**Which of the gallium-doped crystals has the maximum gap near the Fermi level I want?**

My aim was a crystal with a maximum gap near the Fermi level of 1.38 eV, within 0.10 eV, chosen from 13 gallium-doped crystals. I calculated each candidate's maximum gap near the Fermi level in turn with PBEsol in the unnamed plane-wave code. Here is the distance to the site's neighbours of each candidate, as found in earlier calculations.

| candidate | crystal structure | defect | mean distance to neighbours (Å) |
|---|---|---|---|
| MgGeP2 | I-42d | Ga-doped, cell of 40 atoms | 2.35 |
| ZnWO4 | P2/c | Ga-doped, cell of 24 atoms | 2.03 |
| InSe | – | Ga-doped, sheet, cell of 32 atoms | 2.52 |
| MgH2SeO5 | C2/c | Ga-doped, cell of 36 atoms | 2.04 |
| ZnCdSeS | R3m | Ga-doped, cell of 32 atoms | 2.45 |
| ScIn3S6 | R3 | Ga-doped, cell of 40 atoms | 2.51 |
| MgZnO2 | R-3m | Ga-doped, cell of 32 atoms | 2.07 |
| Zn2CdSe3 | P6_3mc | Ga-doped, cell of 36 atoms | 2.51 |
| AlInP2 | P3m1 | Ga-doped, cell of 36 atoms | 2.40 |
| MnSi2O5 | C2/c | Ga-doped, cell of 32 atoms | 1.81 |
| Al6Ge5 | R-3c | Ga-doped, cell of 66 atoms | 2.57 |
| Zn5HgTe5Se | P3m1 | Ga-doped, cell of 36 atoms | 2.70 |
| Cd4Te3S | Pmm2 | Ga-doped, cell of 32 atoms | 2.69 |

Earlier results for gallium-doped crystals show that those with a larger distance to the site's neighbours mostly have a smaller maximum gap near the Fermi level, and I used this to guide my choice.

I began with Ga-doped MgZnO2 and got 1.95 eV. Since the value is too high, I chose Ga-doped MgGeP2, with a distance to the site's neighbours of 2.35 Å, which is larger. The result is 1.30 eV. So this is the crystal the search was meant to find.